# In search of the right biaxial strain in the (0001) plane: the density of Zr (hcp)

My question here is simple: what biaxial strain in the (0001) plane brings the density of Zr (hcp) to 6.633 g/cm³, give or take 0.009 g/cm³? To find out, I ran ADP calculations in LAMMPS. Only the following settings could be computed: -3.6, -2.4, -1.2 and 0 %.

I began with 0 %, which gives 6.544 g/cm³.

So far the value was too low. It is well established that stretching a crystal usually lowers its density, so the next setting to try was −2.4 %, and it gave 6.636 g/cm³.

Since this is within the tolerance, there was no need for another run.

If I interpolate between my runs, the value should be exactly 6.633 g/cm³ near −2.32 %.